## Which share of Al replaced by Ag gives Al (fcc) the density we want

This search looks for the share of Al replaced by Ag that gives Al (fcc) a density of 4.62 g/cm³, within 0.40 g/cm³. All runs use MACE-MPA-0 in MACE. Only a fixed set of settings is available for runs, namely 0, 25, 50, 75 and 100 %.

Starting at 50 %, we get 6.68 g/cm³. The value is too high, but one run does not show the direction. We try 75 % next and get 8.47 g/cm³. A straight line through the last two runs reaches the target at about 21 %. The nearest available setting is 25 %, which gives 4.70 g/cm³. With that, the result is inside the tolerance and no further runs are needed.